# Target volume per atom: a search across crystals that contain zinc

To find which of 9 crystals that contain zinc has a volume per atom of 31.2 Å³ within 0.6 Å³, I calculated the candidates one by one with PBE in VASP.

For all candidates, the mean atomic mass is known beforehand. The values are listed below.

```
candidate  structure  mean atomic mass (u)
Zn5CdS6         P3m1                    53
Zn3CdTe4       P-4m2                   102
ZnS         P6_3/mmc                    49
Zn3C4          Pm-3m                    35
HfZnN       P6_3/mmc                    86
Zn4SiN        P4/mmm                    51
ZnSi2N         P-3m1                    34
Zn3CdF4        Pm-3m                    48
Zn3PbN         Pm-3m                    83
```

I picked the next candidate using a trend seen in earlier results for crystals that contain zinc, where those with a higher mean atomic mass mostly also have a larger volume per atom.

The first candidate is Zn3C4, whose volume per atom comes out as 10.1 Å³.

Because this is too low, I picked Zn3CdTe4 next, with a higher mean atomic mass (102 u). The calculation yields 31.1 Å³.

That is within the tolerance of the target, and I stopped the search at this crystal.